Looking for the biaxial strain in the (11-20) plane that gives ZnO (wurtzite) a minimum direct gap of 0.667 eV (within 0.005 eV). Using PBEsol in Quantum ESPRESSO. We can compute at -1, 0, +1 and +2 % and at no other settings.

First calculation at 0 % gives 0.720 eV.

Too high. One run does not show which way to go. Second run at +2 %: 0.613 eV.

From a straight line through the last two results: about +1.0 %. Nearest setting, +1 %, gives 0.668 eV.

Close enough to 0.667 eV. Search done after three runs.

Run list, oldest first:

| strain (%) | minimum direct gap (eV) |
|---|---|
| 0 | 0.720 |
| 2 | 0.613 |
| 1 | 0.668 |